We look for the pressure at which BiFeO3 (R3c) has a minimum direct gap of 0.516 eV, within 0.020 eV, using PBEsol calculations in the unnamed code. Calculations are available only at the following settings: 0, 2.5, 5, 7.5 and 10 GPa.

A first calculation at 0 GPa yields 0.862 eV. Starting at an extreme setting gave a value above the target. The remaining candidates therefore all lie on one side, and 5 GPa is tried next. The result is 0.704 eV.

A straight line through the last two runs reaches the target at about 10.9 GPa. The nearest available setting is 10 GPa, which gives 0.520 eV. The result is close enough to the target of 0.516 eV, and the search stops here.